At which thickness of a film with (100) faces the surface energy of Ti4MoN5 (C2/m) comes to 2.81 J/m², within 0.01 J/m², is settled here by calculations with PET-MAD-S 1.6 in UPET. Only the settings 4.3, 8.6, 12.9 and 17.2 Å were available for the runs.

The first run, at 4.3 Å, gives 3.00 J/m².

A value that is too high at an end of the range leaves just one direction to go. So the search moves to 8.6 Å. This run gives 2.86 J/m².

Still short of the target after a step in the right direction, the search goes on to 12.9 Å. The result is 2.84 J/m².

Although the last step moved toward the target, it fell short, and 17.2 Å is tried next, giving 2.81 J/m².

With this value inside the tolerance, the search is complete after four runs.